We screened 12 crystals of space group R3 that contain oxygen for an elastic constant C12 of 109 GPa, within 5 GPa, by calculating one candidate at a time with MACE-MPA-0+D3(BJ) in MACE 0.3.16. For each candidate, the volume per atom had been obtained in earlier calculations. These values are shown below.

| candidate | volume per atom (Å³) |
|---|---|
| LuGa3O6 | 10.64 |
| Li2SnTeO6 | 10.49 |
| Li2HfTeO6 | 10.77 |
| TiZn2GeO6 | 10.30 |
| RbLiNb2O6 | 16.08 |
| Lu2GaInO6 | 12.32 |
| HfCd2GeO6 | 11.62 |
| KLiTaNbO6 | 12.48 |
| ScAlGa2O6 | 9.90 |
| Sc4Al2GaInO12 | 10.70 |
| LaSc2GaO6 | 12.06 |
| AlFeBi2O6 | 11.98 |

For crystals of space group R3 that contain oxygen, earlier results indicated that the elastic constant C12 was mostly lower when the volume per atom was larger. The choice of candidates followed this trend.

First, 166 GPa was obtained for ScAlGa2O6. The value lay above the target, and the search moved to a larger volume per atom. The candidate HfCd2GeO6, with a volume per atom of 11.62 Å³, gave 144 GPa. To lower the result, we selected KLiTaNbO6, whose volume per atom of 12.48 Å³ was larger, and obtained 28 GPa. A linear estimate based on the last two results gave a volume per atom of about 11.88 Å³. The candidate AlFeBi2O6, with 11.98 Å³, was closest and resulted in 112 GPa. The search among crystals ended here, as this candidate matched the target within the tolerance.